Find the shear strain between [11-20] and [0001] for which the mean nearest-neighbour distance of CoRu (R-3m) equals 2.526 Å, within 0.002 Å. The calculations use PBEsol and run in Quantum ESPRESSO. The runs can be done at 0, +1.12, +2.25 and +3.38 %. No other settings are possible.

The first run is at 0 %. It gives 2.549 Å. Step 2. The value from the first run is too high. That run used an end setting, so all remaining settings lie on one side of it. We take +1.12 % next. The result is 2.538 Å. The last two runs define a straight line. On it, the target lies at roughly +2.3 %. The closest setting we can use is +2.25 %, which gives 2.526 Å. That is within the tolerance, and no further run is needed.